**Matching a target transverse speed of sound within crystals that contain phosphorus**

We screened 9 crystals that contain phosphorus for a transverse speed of sound of 2.359 km/s, within 0.070 km/s, by calculating one candidate at a time with r2SCAN in the unnamed code. The following table contains the mean atomic mass of all candidates, which was known in advance.

| candidate | structure | mean atomic mass (u) |
|---|---|---|
| GaIn3As2P2 | Pm | 78.25 |
| ScAlInBP4 | Cm | 40.18 |
| In3As2P | Imm2 | 87.55 |
| Al5InP6 | P31m | 36.30 |
| AlGaInP3 | Cm | 50.74 |
| In3AsP2 | P3m1 | 80.22 |
| Al3In3SbAs4P | Cm | 73.15 |
| GaIn3Sb2P2 | Cmm2 | 89.96 |
| Al2PN | P-4m2 | 24.74 |

Among crystals that contain phosphorus, a higher mean atomic mass had mostly gone with a lower transverse speed of sound in earlier results, and this was used to select the next candidate. For Al3In3SbAs4P, calculated first, the transverse speed of sound came out as 2.732 km/s. To lower the result, we selected In3AsP2, whose mean atomic mass of 80.22 u was higher, and obtained 2.546 km/s. A straight line through the last two results placed the target at a mean atomic mass of about 87.33 u. Of the remaining candidates, In3As2P came closest, with 87.55 u, and gave 2.410 km/s. This crystal was accordingly the one sought, and no further candidates were examined after three runs.